Question: which biaxial strain in the (10-10) plane gives CoNiCu (P3m1) a density of 9.885 g/cm³, to within 0.020 g/cm³? Runs with VASP at the LDA level settle it. Runs are available only at -1.5, -0.75, 0, +0.75 and +1.5 %.

First result: 9.812 g/cm³, at -0.75 %.

-1.5 % is run next, because the value is too low and stretching a crystal usually lowers its density. It gives 9.897 g/cm³.

The result is within tolerance, which ends the search after two runs.

Exactly 9.885 g/cm³ would follow at roughly -1.394 %, interpolated between runs.